Among 10 crystals that contain copper, the goal is an elastic constant C11 of 143.0 GPa, within 7.0 GPa. Candidates are calculated individually with PET-OMat-S using UPET 0.3.1. For each candidate we already have the volume per atom from earlier calculations:

<table>
<tr><th>candidate</th><th>structure</th><th>volume per atom (Å³)</th></tr>
<tr><td>In2CuRh</td><td>P4/mmm</td><td>17.1</td></tr>
<tr><td>NiCu2Ag3Sn2</td><td>R3m</td><td>16.7</td></tr>
<tr><td>Ti2CuIr</td><td>P4/mmm</td><td>14.7</td></tr>
<tr><td>Al6CuIrMo</td><td>I4mm</td><td>17.3</td></tr>
<tr><td>CuAgPdSn</td><td>F-43m</td><td>16.7</td></tr>
<tr><td>In2Ni2Cu</td><td>P3m1</td><td>16.4</td></tr>
<tr><td>Nb2Cu</td><td>P4/mmm</td><td>18.3</td></tr>
<tr><td>CuAuPdSn</td><td>P3m1</td><td>19.2</td></tr>
<tr><td>Ta2CoCu</td><td>P4/mmm</td><td>14.6</td></tr>
<tr><td>Co6Cu5Ru3</td><td>P3m1</td><td>12.0</td></tr>
</table>

Among crystals that contain copper, the earlier results show a trend: a larger volume per atom mostly comes with a lower elastic constant C11. This tells us where to look. First up is Al6CuIrMo, and its elastic constant C11 is 123.3 GPa. This is too low. Going to a smaller volume per atom leads to NiCu2Ag3Sn2, at 16.7 Å³, which gives 95.4 GPa. For NiCu2Ag3Sn2 the result moved away from the target, which shows that the volume per atom alone is not a reliable guide. Since the result is too low, I moved to a crystal with a smaller volume per atom, namely Ta2CoCu (14.6 Å³), which gives 265.4 GPa. A straight line through the last two results puts the target at a volume per atom of about 16.1 Å³. Of the remaining candidates, In2Ni2Cu is closest, at 16.4 Å³, and it gives 144.7 GPa. With this result the crystal counts as a match for 143.0 GPa, and no further candidates need to be checked.